Our target is a maximum lasting d-shell moment of 3.61 μB, within 0.10 μB, among 11 crystals that contain platinum. The maximum lasting d-shell moment is calculated one crystal at a time with PBEsol+DMFT in w2dynamics 1.1.5 on the bands of Quantum ESPRESSO 7.5. Before these calculations, the crystal structures were relaxed with a different method, PBEsol. The DMFT results are for the paramagnetic state at 600 K. Earlier calculations give us the maximum instantaneous d-shell moment of every candidate, listed below.

| candidate | max. instantaneous moment of a d shell (μB) |
|---|---|
| TaAlCoPt (P4mm) | 1.4 |
| Cr2Pd3Pt3 (Fmmm) | 3.9 |
| Cr2PtW (Ama2) | 2.2 |
| Co3Pt2 (P-3m1) | 1.8 |
| Mn2CoPt (P4/mmm) | 2.9 |
| CoCuPdPt (Pmmm) | 2.0 |
| Fe2PdPt (Pmmm) | 2.8 |
| CoPtMo2 (I4/mmm) | 1.8 |
| CoPt7 (Fm-3m) | 2.0 |
| Fe2CoPt (I4/mmm) | 2.5 |
| FeNiPt2 (P2/m) | 2.9 |

Earlier results give a guide for crystals that contain platinum: when the maximum instantaneous d-shell moment is larger, the maximum lasting d-shell moment is mostly larger as well.

The first candidate is TaAlCoPt, and its maximum lasting d-shell moment comes out as 0.25 μB.

That is too low, so next we take a crystal with a larger maximum instantaneous d-shell moment: Cr2Pd3Pt3, whose maximum instantaneous d-shell moment is 3.9 μB. It gives 3.65 μB.

This crystal meets the target, and we stop after two runs.